Among 13 crystals that contain gallium, a crystal is sought whose basal-plane lattice thermal conductivity at 300 K is 104.1 W/(m K) ± 4.0 W/(m K). Candidates are calculated one by one with PET-MAD-S 1.6 in UPET. Known transverse speed of sound of the candidates (earlier calculations):

| candidate | structure | transverse speed of sound (km/s) |
|---|---|---|
| GaIn2SbAs2 | I-4m2 | 2.2 |
| GaAlP2 | P-4m2 | 3.9 |
| GaCuSe2 | I-42d | 2.2 |
| Al2GaInSb4 | P-4m2 | 2.2 |
| YGaN2 | P-4m2 | 2.8 |
| Al4GaN5 | I-4 | 5.7 |
| Al2GaAs2P | I-4m2 | 3.3 |
| YAl2GaN4 | P-42m | 4.0 |
| Ga2InP3 | P3m1 | 3.1 |
| Al3GaInN5 | R3m | 4.6 |
| GaInSbAs | P3m1 | 2.3 |
| Al2GaP3 | I-4m2 | 4.0 |
| GaInN2 | P3m1 | 3.4 |

The choice is guided by earlier results for crystals that contain gallium, in which a higher transverse speed of sound was mostly accompanied by a higher basal-plane lattice thermal conductivity at 300 K.

Starting with GaInN2, the calculated basal-plane lattice thermal conductivity at 300 K is 84.9 W/(m K). Since the value lies below the target, YAl2GaN4 is chosen for its higher transverse speed of sound of 4.0 km/s. It yields 47.1 W/(m K). The result for YAl2GaN4 moved away from the target, contrary to the rule of thumb, so the transverse speed of sound does not determine the outcome alone. The search continues. Since the value lies below the target, Al4GaN5 is chosen for its higher transverse speed of sound of 5.7 km/s. It yields 100.9 W/(m K). With this result the crystal matches the target of 104.1 W/(m K) within the tolerance, and the search stops.